Looking through crystals of two elements for a suitable density

The task is to find which of 11 crystals of two elements comes to a density of 2.88 g/cm³, allowing 0.40 g/cm³. The candidates are calculated with r2SCAN in VASP 6.6.1, one at a time. For every candidate, the mean atomic mass is already available, as shown below.

```
candidate           mean atomic mass (u)
MnAs (CsCl type)                    64.9
VAu (zinc blende)                  124.0
AlPt (CsCl type)                   111.0
PtAs3 (Cu3Au type)                 105.0
KBr (CsCl type)                     59.5
TaAs (rock salt)                   127.9
SiGe5 (P3m1)                        65.2
ZnAu (CsCl type)                   131.2
SiS3 (Cu3Au type)                   31.1
NaCl (P6_3/mmc)                     29.2
GdZn (CsCl type)                   111.3
```

The choice of candidates was guided by a trend seen in earlier results for crystals of two elements: those with a higher mean atomic mass mostly have a higher density. MnAs is calculated first, with a result of 6.49 g/cm³. The value is too high. The next choice is therefore SiS3, which has a lower mean atomic mass of 31.1 u, and its result is 3.10 g/cm³. This result is close enough to the target of 2.88 g/cm³, so the search ends with this crystal after two runs.